**Exercise: screening crystals that contain cadmium for a target longitudinal speed of sound**

There are 15 candidates, all of them crystals that contain cadmium. We want one with a longitudinal speed of sound of 2.88 km/s, accurate to 0.10 km/s. The calculations use MACE-MPA-0+D3(BJ), run in MACE.

The table lists the volume per atom of each candidate. These values come from earlier calculations.

```
candidate,structure,volume per atom (Å³)
In2CdSe3S,P1,27.932
Mg3CdO4,P-43m,12.928
MgCd3Se2S2,Cmm2,26.316
ZnCd4HgS6,Pm,24.347
Cd3Te3O10,P2_1,14.804
Mg2ZnCdO4,Amm2,13.640
CsCdAs3O6,R3,20.345
MgZn2CdO4,R3m,13.096
Zn3Cd5Se8,Cm,26.417
ZnCdSiO4,Pmma,11.216
HgCdTe2,Cm,35.216
Mg3Zn4CdO8,P3m1,12.492
CdHg4S5,I-4m2,25.938
MgZnCdS3,P3m1,22.324
Ga4CdSb4S,R3m,28.062
```

For crystals that contain cadmium, earlier results link the volume per atom to the longitudinal speed of sound. A larger volume per atom mostly comes with a lower longitudinal speed of sound. The search follows this trend. First we take MgCd3Se2S2. Its longitudinal speed of sound is 3.82 km/s. This is too high. So we choose a crystal with a larger volume per atom: HgCdTe2, with 35.216 Å³. It gives 2.85 km/s. This is within the tolerance. So this crystal is the one we were looking for.